Search over biaxial strain in the (0001) plane for GaInSbAs (R3m): the mean nearest-neighbour distance should come to 2.570 Å within 0.002 Å. Calculations: LDA, VASP. Only the settings -1.5, 0, +1.5 and +3 % are open for runs.

First run at 0 %: 2.585 Å. So far the result is too high. Because stretching a crystal usually moves its atoms apart, the search moves to -1.5 %. The result there is 2.569 Å. This meets the target within the tolerance, and no further runs are needed. Between the runs, an interpolation puts exactly 2.570 Å at about -1.41 %.